### Pd2SiGe (Pmn2_1): adjusting the share of Pd replaced by Pt to obtain a set lattice parameter a

I wanted to know at which share of Pd replaced by Pt the lattice parameter a of Pd2SiGe (Pmn2_1) would come to 3.6060 Å, within 0.0050 Å. This was worked out with PET-OMAD-S calculations in UPET. The only settings at which runs could be carried out were 0, 37.5, 62.5, 75 and 100 %.

The search began at 0 %, with a result of 3.4549 Å. With the first result too low at the outermost setting, only one direction was left to search. I then ran 37.5 %, and it gave 3.5491 Å. From a straight line through the two most recent runs, the target lay at about 60 %. The next run was made at 62.5 %, the nearest available setting, and gave 3.5840 Å. A linear estimate from the last two runs put the target at about 78 %. The closest setting available was 75 %, and the run there gave 3.5912 Å. The change went the right way but fell short of the target, so I went further, to 100 %. It gave 3.6167 Å. No setting met the tolerance. Neighbouring settings 75 % and 100 % gave results on either side of 3.6060 Å, yet both were too far from it. Of the two, 100 % came closest with 3.6167 Å. Interpolating linearly between them gave an estimate of about 90 %.

The table below gives every run that was made, in the order in which it was done.

| share replaced (%) | a (Å) |
|---|---|
| 0 | 3.4549 |
| 37.5 | 3.5491 |
| 62.5 | 3.5840 |
| 75 | 3.5912 |
| 100 | 3.6167 |